We're looking among 15 crystals of space group P-3m1 for one with a mean nearest-neighbour distance of 2.32 Å, give or take 0.03 Å. Each candidate is calculated with PBEsol in VASP, one after the other.

We start with the mean atomic mass, which is known for all of them.

| candidate | mean atomic mass (u) |
|---|---|
| Ca2NiPtO6 | 43 |
| Ni2Pt3 | 141 |
| YIn5N6 | 62 |
| SrZn2P2 | 56 |
| Al2Mo4CO | 58 |
| TiNb2MoN4 | 48 |
| KTlI2 | 124 |
| CaSi2Ge2 | 48 |
| Ta3Nb3As4C2 | 95 |
| LaScAl2O6 | 33 |
| SiGeO4 | 27 |
| In4Cu7Pd | 84 |
| Li2GaBiO4 | 45 |
| Mg2ZnN2 | 28 |
| TiGeO4 | 31 |

For crystals of space group P-3m1, the mean atomic mass and the mean nearest-neighbour distance have mostly risen together in earlier results: a higher mean atomic mass, a larger mean nearest-neighbour distance. That tells us where to look next.

First we calculate Li2GaBiO4. The result is 1.89 Å. The value is below the target, so we move to In4Cu7Pd, with its higher mean atomic mass of 84 u. It gives 2.61 Å. If we draw a straight line through the last two points, the target sits at a mean atomic mass near 68 u. The closest remaining candidate is YIn5N6, at 62 u, which gives 2.34 Å. Since the result is within the tolerance of the target value, this is the crystal we wanted.